# The share of Na replaced by K needed for a given shear modulus of NaH (rock salt)

Calculations with PBEsol in VASP are used to find at which share of Na replaced by K the shear modulus of NaH (rock salt) equals 20 GPa, within 1 GPa. Calculations are available only at 0, 25, 50, 75 and 100 %.

At 100 %, the first calculation gives 11 GPa. At the first setting, which lies at the edge of the range, the value was too low. The search continues on the only side left, with 75 %, and the result is 12 GPa. The value came closer but not close enough, so the search continues further, at 50 %. It gives 14 GPa.

The last step helped but fell short, so 25 %, further on, comes next. It yields 16 GPa. That moved toward the target without reaching it. The next run goes further, to 0 %, and gives 20 GPa. Since the value is now within the tolerance, no further runs are needed. The search took five runs in all.